Problem: determine the pressure that gives Sc2AlIn3N6 (P1) a minimum direct gap of 1.78 eV ± 0.01 eV. Method: LDA, as run in GPAW. Structural relaxation preceded the calculations and was done with PBE. The admissible settings are 0, 2.5, 5 and 7.5 GPa, and no values between them are computed.

The search starts at 0 GPa. The result there is 1.65 eV. An extreme setting was used first, and the value it produced is below the target. Because no setting lies further out, the search proceeds inward to 2.5 GPa, which gives 1.71 eV.

A linear estimate gives about 5.4 GPa. The next run uses the nearest available setting, 5 GPa, and yields 1.77 eV. The result lies within the tolerance of the target value, and the search stops after three runs.